## Screening crystals of space group P4/mbm for a target effective hole mass

The question is which of 10 crystals of space group P4/mbm has an effective hole mass of 1.65 mₑ, within 0.10 mₑ. I calculate the effective hole mass for one candidate at a time with r2SCAN in VASP. Earlier calculations give the following band gap for the candidates.

| candidate | band gap (eV) |
|---|---|
| CsGeI3 | 0.6 |
| K3SiH7 | 3.5 |
| Cs2HI | 3.3 |
| Tl3GeF7 | 3.9 |
| Pb2CBr2O3 | 3.2 |
| SrHfO3 | 4.3 |
| Na3SiH7 | 3.0 |
| CsSnI3 | 0.6 |
| LiTaO3 | 2.9 |
| CsPbI3 | 1.8 |

Earlier results for crystals of space group P4/mbm show that those with a larger band gap mostly have a larger effective hole mass. I use this to guide the choice of the next candidate.

My first calculation is for Na3SiH7. It gives 2.80 mₑ. Too high. The next candidate has a smaller band gap: CsPbI3 (1.8 eV). The result is 0.23 mₑ. Drawing a straight line through the last two results gives a band gap of about 2.5 eV for the target. Of those left, LiTaO3 is closest, at 2.9 eV. The result is 1.73 mₑ. The result is close enough to 1.65 mₑ, so this crystal is my answer.